We search 15 crystals of space group I4/mcm for a minimum direct gap of 3.15 eV, within 0.20 eV. One candidate is calculated at a time, with r2SCAN in VASP 6.6.1.

Earlier calculations give the formation energy of every candidate. The values are listed below.

```
candidate  formation energy (eV/atom)
CaSnO3                        -2.4675
YTlTe2                        -1.0459
LaAlO3                        -3.6870
InTe                          -0.3855
K4PbTe3                       -0.9567
SrPbO3                        -1.9314
Na3SeO4F                      -1.7705
ScAlO3                        -3.4367
KClF4                         -1.5650
CaZrO3                        -3.5758
ZrZnO3                        -2.4685
Cs3ZnBr5                      -1.8719
KPb2Br5                       -1.4300
PbS2                          -0.4184
InAgSe2                       -0.3382
```

Among crystals of space group I4/mcm, a higher formation energy mostly goes with a smaller minimum direct gap. Earlier results show this, and the search uses it.

First we calculate InTe. The minimum direct gap is 0.25 eV.

This is too low. So a crystal with a lower formation energy is next: CaSnO3, with -2.4675 eV/atom. It gives 3.07 eV.

This is the one that was looked for. The search stops after two runs.